**Finding a crystal with a target electron affinity among films that contain oxygen**

This section describes a search among 12 films that contain oxygen for an electron affinity of 4.1 eV, within a tolerance of 0.1 eV. Each candidate was calculated in turn with PBEsol as implemented in GPAW.

Earlier calculations give the band gap of every candidate. These values are collected in the table below.

\begin{tabular}{lrrr}
\hline
candidate & crystal structure & film & band gap (eV) \\
\hline
Ge2SnO6(001) & C2/c & 5.3 Å & 1.31 \\
Si5S2O8(100) & – & 10 Å, S at the surface & 0.59 \\
Si4SbN3O2(110) & – & 9 Å, Sb at the surface & 0.67 \\
BaO2(001) & I4/mmm & 13.5 Å & 2.10 \\
SrZrO3(100) & Pnma & 11.6 Å & 3.59 \\
Mg2SnO4(010) & Pbam & 4.9 Å & 2.97 \\
TiO2(001) & – & 9 Å, O at the surface & 2.65 \\
TaVO5(010) & P2\_1/m & 5.6 Å & 2.05 \\
Si2Sn3O10(001) & – & 8 Å, Si at the surface & 0.65 \\
TaNbO5(010) & P2\_1/m & 3.8 Å & 2.72 \\
Mg3ZnO4(110) & P4/mmm & 6.3 Å & 2.35 \\
TaNO(001) & P2\_1/c & 10.2 Å & 1.77 \\
\hline
\end{tabular}

The choice is guided by earlier results for films that contain oxygen: those with a larger band gap mostly have a smaller electron affinity.

1. A first calculation for TaNO(001) gives 5.2 eV.
2. Too high a value calls for a larger band gap. The next candidate is TiO2(001), at 2.65 eV, and it gives 4.0 eV.

This crystal therefore meets the requirement, and no further candidates need to be calculated.